Screening crystals of space group C2 by band gap

The task is to find, among 15 crystals of space group C2, a crystal whose band gap is 3.23 eV within 0.20 eV. The calculations use r2SCAN in GPAW. They are done one candidate at a time. Before these calculations, all structures had been relaxed with PBE. We already know the mean atomic mass of every candidate. It is listed below:

```json
[
  {"candidate": "SnSiO4", "mean atomic mass (u)": 35.1},
  {"candidate": "HfTiSi3Ge", "mean atomic mass (u)": 63.9},
  {"candidate": "TiTaSi3Ge", "mean atomic mass (u)": 64.3},
  {"candidate": "GeSnPb6C4", "mean atomic mass (u)": 123.5},
  {"candidate": "GaInAsP", "mean atomic mass (u)": 72.6},
  {"candidate": "Au2AsPO8", "mean atomic mass (u)": 52.3},
  {"candidate": "ScInSi2O7", "mean atomic mass (u)": 29.8},
  {"candidate": "Al5Sb2As2P", "mean atomic mass (u)": 55.9},
  {"candidate": "Si3GeO8", "mean atomic mass (u)": 23.7},
  {"candidate": "Si3SnO8", "mean atomic mass (u)": 27.6},
  {"candidate": "ScInGe2O7", "mean atomic mass (u)": 37.9},
  {"candidate": "Al5Sb2As3", "mean atomic mass (u)": 60.3},
  {"candidate": "GeTe4C", "mean atomic mass (u)": 99.2},
  {"candidate": "ZnGa4HgS8", "mean atomic mass (u)": 57.2},
  {"candidate": "SiCO4", "mean atomic mass (u)": 17.3}
]
```

The trend holds within crystals of space group C2. Earlier results link a higher mean atomic mass to a smaller band gap in most cases. So the mean atomic mass guides the choice. We calculate GeSnPb6C4 first. Its band gap is 0.00 eV. Too low. The next choice is GaInAsP, whose mean atomic mass is lower, at 72.6 u. Its result is 0.55 eV. The last result is too low. So the next candidate has a lower mean atomic mass: SnSiO4, at 35.1 u. It gives 3.14 eV. This is the crystal we were looking for. Its result matches the target, 3.23 eV.